### Solution: choosing among crystals of space group P4/mmm by shear modulus

The task is to find, among 12 crystals of space group P4/mmm, a crystal whose shear modulus is 86 GPa to within 4 GPa. The shear modulus is computed with SevenNet-l3i5 in SevenNet 0.13.0, one crystal after another. Earlier calculations give the volume per atom of each candidate, as listed in the table below.

```json
[
  {"candidate": "Ti2CN", "volume per atom (Å³)": 9.96},
  {"candidate": "ZrHfGe2O6", "volume per atom (Å³)": 13.96},
  {"candidate": "Cd2TeS", "volume per atom (Å³)": 24.99},
  {"candidate": "GaNi5As", "volume per atom (Å³)": 12.34},
  {"candidate": "RbLaHf2S6", "volume per atom (Å³)": 24.45},
  {"candidate": "Sr2CaSn3O9", "volume per atom (Å³)": 13.75},
  {"candidate": "Ni5SiAs", "volume per atom (Å³)": 12.02},
  {"candidate": "YScN2", "volume per atom (Å³)": 13.32},
  {"candidate": "Sr2ZrTiO6", "volume per atom (Å³)": 13.60},
  {"candidate": "La3Al2RuO9", "volume per atom (Å³)": 11.67},
  {"candidate": "ZnCdSn2O4", "volume per atom (Å³)": 14.36},
  {"candidate": "Cu6AuSn", "volume per atom (Å³)": 13.90}
]
```

In earlier work on crystals of space group P4/mmm, crystals with a larger volume per atom mostly had a lower shear modulus. We rely on this trend, within crystals of space group P4/mmm, to pick the next candidate. We start with Sr2ZrTiO6 and obtain 91 GPa. The value exceeds the target. Next is ZnCdSn2O4, with a larger volume per atom, namely 14.36 Å³. The calculation gives 29 GPa. With the value too low, the next choice is Sr2CaSn3O9, which has a smaller volume per atom of 13.75 Å³ and gives 84 GPa. This crystal matches the target of 86 GPa, and the search ends after three runs.